## Finding the strain along [100] under uniaxial stress that gives HgO (Pnma) the wanted uniaxial stress

I want to find the strain along [100] under uniaxial stress at which HgO (Pnma) has a uniaxial stress of 0.6 GPa, to within 0.1 GPa. The runs use rev-vdW-DF2 in VASP 6.6.1. For reference, the settings that can be run are -1.5, -0.75, +0.75 and +1.5 %. Values in between cannot be computed directly.

First run: at +1.5 %, the value is 1.2 GPa. So far the result is too high. It is known that more stretching needs more tensile stress. That points to −0.75 % as the next setting, and it gives −0.6 GPa. A linear estimate from the last two points puts the target near +0.75 %. I run at +0.75 %, the closest setting, and get 0.6 GPa. That is close enough to the target of 0.6 GPa, and the search stops after three runs.